Matching a wanted bulk modulus among crystals of three elements

The search covers 10 crystals of three elements, looking for one with a bulk modulus of 47.0 GPa, within 3.0 GPa. Each candidate is calculated separately with optB88-vdW in SIESTA 5.4.2. Earlier calculations supply one number per candidate, the mean nearest-neighbour distance:

```
candidate         mean nearest-neighbour distance (Å)
ZrHfCl8 (P2)                                   2.3948
PdPtS2 (R3m)                                   2.3543
LiBiCl4 (C2/m)                                 2.6356
In4SbAs3 (P-43m)                               2.7256
In2SeS (R3m)                                   2.6460
Mg3ZnO4 (R-3m)                                 2.1284
SrZnO2 (P4/mmm)                                2.1967
AlIO (Pmmn)                                    2.1839
PtSnS4 (C2/m)                                  2.4701
GaInSb2 (P-4m2)                                2.7631
```

Among crystals of three elements, a larger mean nearest-neighbour distance has mostly gone with a lower bulk modulus in earlier results, and the search uses this to pick candidates.

For GaInSb2, the first candidate, the result is 40.8 GPa. The value falls short, which calls for a smaller mean nearest-neighbour distance. Next comes In4SbAs3, with 2.7256 Å, and it yields 45.9 GPa. The value lies within the tolerance, which makes this crystal the answer to the search.